Finding the biaxial strain in the (001) plane at which LiO8 (C2/m) reaches a target density

The question is at what biaxial strain in the (001) plane the density of LiO8 (C2/m) equals 2.404 g/cm³, give or take 0.006 g/cm³. Each run is a rev-vdW-DF2 calculation in CP2K. The choice is limited to -1, 0, +1 and +2 %. Settings in between can't be run.

The first run, at +1 %, gives 2.370 g/cm³. The value so far is too low. Since stretching a crystal usually lowers its density, the next setting to try is -1 %. It gives 2.446 g/cm³. The linear estimate from the last two runs is about +0.1 %. The closest available setting is 0 %, and it gives 2.405 g/cm³. Good enough. The search is finished.